The task is to find which of 13 crystals of four elements has an effective hole mass of 1.9 mₑ, to within 0.1 mₑ. We work through the candidates one by one. The calculations use r2SCAN+rVV10 in VASP. Before these calculations, the structures had been relaxed with a different method, r2SCAN.

The following table gives the band gap of every candidate, taken from earlier calculations.

```
candidate   structure  band gap (eV)
Cs2SiCl2F4     I4/mmm          6.106
TaNbIn2O8          P2          3.869
KHf2AlO6         Amm2          3.155
NaTi2BiO6          R3          3.106
Hf3SnPb2O9     P4/mmm          2.534
K2TaAgS4         Fddd          2.756
Al4SeC2S          I-4          1.827
K2AgSbS4         Fddd          1.920
La2YAl3O9       P-3m1          3.738
SiGeSnO6           P1          3.660
Al5GaAs3P3       P3m1          1.632
GaInCdTe4        P222          0.974
La2ScAlO6      P4/mmm          3.388
```

I used a trend from earlier results for crystals of four elements. In these, a larger band gap mostly comes with a larger effective hole mass.

First we calculate Hf3SnPb2O9. It gives 0.5 mₑ. This is too low. So we pick a crystal with a larger band gap: TaNbIn2O8, with 3.869 eV. It gives 2.0 mₑ. This is within the tolerance of the target. So this is the crystal we were looking for.